Finding the share of Ag replaced by Au at which Ag (fcc) reaches a chosen density

This part asks at which share of Ag replaced by Au the density of Ag (fcc) comes to 17.275 g/cm³, with a tolerance of 0.400 g/cm³. To answer this, calculations were run with PBEsol in VASP. It should be kept in mind that runs are possible only at 0, 25, 50, 75 and 100 %.

At 50 %, the first calculation gives 15.118 g/cm³. This is lower than the target. To see which direction helps, a second run is made at 0 %, with a result of 10.777 g/cm³.

A straight line through the last two runs reaches the target at about 75 %. The nearest setting available is 75 %, which gives 17.211 g/cm³. With this value inside the tolerance, the search is finished.

To make the steps easier to follow, every run described above is listed in the table below in the order it was made.

<table>
<tr><th>share replaced (%)</th><th>density (g/cm³)</th></tr>
<tr><td>50</td><td>15.118</td></tr>
<tr><td>0</td><td>10.777</td></tr>
<tr><td>75</td><td>17.211</td></tr>
</table>